Finding the right thickness of a film with (110) faces for a target minimum direct gap in HgTe (zinc blende)

At which thickness of a film with (110) faces does the minimum direct gap of HgTe (zinc blende) come to 0.58 eV, within 0.02 eV? I tried to answer this with PBEsol calculations in PySCF. Before these calculations, I had relaxed the crystal structures with r2SCAN. The settings available to me were limited to 6.9, 9.2, 11.5 and 13.8 Å.

At 6.9 Å, the result is 0.98 eV. At the edge of the available range, the first setting gives a value above the target. The search is thus restricted to one side. Setting 9.2 Å is tried next and yields 0.91 eV.

I moved the right way but fell short, so next came 13.8 Å, which gives 0.50 eV. 9.2 Å and 13.8 Å lie on either side of the target, so 11.5 Å is the natural next step. It gives 0.58 eV. This falls within the tolerance, and I stopped there.